The question here is which pressure brings the lattice parameter a of MgGe2PbN4 (Cm) to 9.30 Å, within 0.02 Å. We answer it with PBE calculations in VASP. Results can be obtained for 0, 2.5, 5, 7.5 and 10 GPa and nothing in between.

At 5 GPa, the first calculation comes out at 9.06 Å.

Physics gives a clear hint here, since pressure usually shortens the lattice parameters. As the value so far is too low, the next step is 2.5 GPa, which yields 9.17 Å.

On a straight line through the last two points, the target sits at about -0.5 GPa. The closest setting available is 0 GPa, with a result of 9.29 Å.

This meets the target of 9.30 Å within the tolerance, so no further runs are needed. In all, the search took three runs.

All of the runs mentioned so far are collected below, in the order they were done.

| pressure (GPa) | a (Å) |
|---|---|
| 5 | 9.06 |
| 2.5 | 9.17 |
| 0 | 9.29 |